At which pressure does the lattice parameter a of Y2Al8Co (P4/mmm) reach 4.0538 Å, within 0.0100 Å? Calculations with PBE in the unnamed code answer this. Each run must use one of the following settings: 0, 5, 10 and 15 GPa.

Run 1 at 0 GPa: 4.2160 Å. So far the value is too high. Given that pressure usually shortens the lattice parameters, 5 GPa is run next and produces 4.1436 Å.

The last two runs give a linear estimate of about 11.2 GPa, so the next run is at 10 GPa, the nearest available setting. It gives 4.0844 Å. The direction was right but the step too short. Going further, to 15 GPa, gives 4.0338 Å. The target 4.0538 Å lies between the results for the neighbouring settings 10 GPa and 15 GPa, but neither is within the tolerance. The closest is 15 GPa, with 4.0338 Å. A straight line between the two results reaches the target at about 13.0 GPa.